Which of 9 aluminium-doped crystals that contain oxygen has a change in volume per atom of 1.0 %, within 0.1 %? Candidates were calculated one at a time using PBEsol in the unnamed plane-wave code. From earlier calculations, the distance to the site's neighbours was available for every candidate:

```
candidate  crystal structure                      defect  mean distance to neighbours (Å)
Fe3O4                  Fd-3m  Al-doped, cell of 28 atoms                             1.92
MnNi3O4                 P2/m  Al-doped, cell of 32 atoms                             1.93
HfSiO4                  P2_1  Al-doped, cell of 24 atoms                             1.75
ScFeBi2O6                 R3  Al-doped, cell of 40 atoms                             1.96
MgCoGeO4                Imma  Al-doped, cell of 28 atoms                             1.94
GaBiTeO6                P312  Al-doped, cell of 54 atoms                             1.92
LaGaO3                  R-3c  Al-doped, cell of 40 atoms                             1.91
Zn5CdO6                 P3m1  Al-doped, cell of 48 atoms                             1.81
CdSnO3                   R-3  Al-doped, cell of 40 atoms                             2.05
```

Previous results for aluminium-doped crystals that contain oxygen had shown that a larger distance to the site's neighbours was mostly accompanied by a smaller change in volume per atom, and the next pick was based on this.

1. A first calculation for Al-doped MgCoGeO4 returned -1.4 %.
2. Since the value fell short of the target, Al-doped Zn5CdO6 was chosen for its smaller distance to the site's neighbours of 1.81 Å. The result was -0.2 %.
3. To bring the value up, a smaller distance to the site's neighbours was needed. Al-doped HfSiO4, at 1.75 Å, was calculated and returned 5.6 %.

Result: no crystal found. The rule used for the search, together with the results obtained, indicated a distance to the site's neighbours between 1.75 Å and 1.81 Å. None of the candidates not yet tried lay within those limits. The closest was Al-doped Zn5CdO6, at -0.2 %. In total, three runs were made.